For CsSnI3 (cubic perovskite), the goal is a density of 3.9 g/cm³ within 0.1 g/cm³, and the share of I replaced by Cl that gives it is sought through PBEsol calculations in VASP. The available settings were limited to 0, 33.3, 66.7 and 100 %.

The first run, at 33.3 %, gives 4.3 g/cm³. The result lies above the target. To find out which way to move, the next run is made at 0 %, which gives 4.5 g/cm³.

The last two runs, joined by a straight line, point to about 100 %. The run is made at 100 %, the nearest available setting, with a result of 3.5 g/cm³. A straight line through the last two runs reaches the target at about 60 %. The nearest available setting is 66.7 %, which gives 3.9 g/cm³. This is within the tolerance, and the search ends after four runs.

All runs described above are listed below in the order in which they were made.

```
share replaced (%)  density (g/cm³)
33.3                            4.3
0                               4.5
100                             3.5
66.7                            3.9
```